The task is to find the share of Bi replaced by Sb at which Bi8Te3Se3 (C2/m) has a lattice parameter b of 4.36 Å, within 0.01 Å. The runs use PBE in VASP. The set of possible settings is fixed. It consists of 0, 37.5, 50, 87.5 and 100 %.

A first calculation at 50 % yields 4.34 Å. Too low. A single run cannot tell which way to go. The next run is at 0 %: 4.42 Å. A straight line through the last two runs reaches the target at about 37 %. The nearest available setting is 37.5 %. It gives 4.36 Å. This meets the target: 37.5 %, with 4.36 Å. It took three runs.

The runs described so far are listed below in order.

| share replaced (%) | b (Å) |
|---|---|
| 50 | 4.34 |
| 0 | 4.42 |
| 37.5 | 4.36 |